Task: find the biaxial strain in the (0001) plane at which the volume per atom of SiGe7 (P3m1) reaches 23.858 Å³, within 0.030 Å³. We answer this with GFN1-xTB calculations in tblite 0.8.0. You can run the calculation at -1, -0.5, 0, +0.5 and +1 %, but at no other setting.

We start at +1 %. The result is 24.364 Å³. The current value is too high. Because stretching a crystal usually gives it more volume, the next setting is 0 %. This run gives 24.028 Å³. A straight line through the last two runs reaches the target at about -0.51 %. The nearest available setting is -0.5 %. It gives 23.861 Å³. This is close enough to 23.858 Å³. We stop after three runs.